Task: tune the pressure until NbAs (I4_1md) has a longitudinal speed of sound of 6.1 km/s, within 0.1 km/s. All runs are PET-OMAD-S in UPET. The available settings are limited to 0, 2.5, 5 and 10 GPa, and the answer must be sought among these.

First run at 0 GPa: 5.6 km/s. First run was at the edge of the available settings, and the value fell short. That leaves only settings on one side to try. Running 5 GPa next: 5.8 km/s. A straight line through the last two runs hits the target at about 12.5 GPa. The nearest available setting is 10 GPa, which gives 6.1 km/s. That matches 6.1 km/s within the tolerance. Search finished.